I looked for the strain along [1-100] under uniaxial stress at which AlBP2 (P3m1) has a mean nearest-neighbour distance of 2.0833 Å, allowing 0.0007 Å either way, using PBEsol in Quantum ESPRESSO. Please keep in mind that the runs are restricted to -3, -1.5, 0, +1.5 and +3 %.

The first run, at 0 %, gave 2.0794 Å.

With the result too low, I relied on the fact that stretching a crystal usually moves its atoms apart. That points towards +3 %, which gave 2.0833 Å. As this is within the tolerance, no further runs were needed. The search took two runs in total.